For Ti3C2 (P6_3/mmc), the pressure is sought at which the lattice parameter a comes to 2.9990 Å (within 0.0020 Å). The runs use PBEsol in Quantum ESPRESSO. Runs are possible only at the following settings: 0, 2, 4, 6 and 8 GPa.

The search starts at 0 GPa, which gives 3.0412 Å. So far the value is too high, and pressure usually shortens the lattice parameters. Hence the next run uses 4 GPa. Result: 3.0188 Å. A straight line through the last two runs reaches the target at about 7.5 GPa. The nearest available setting is 8 GPa, which gives 2.9977 Å. This lies within the tolerance of the target, so no further run is needed. Total: three runs.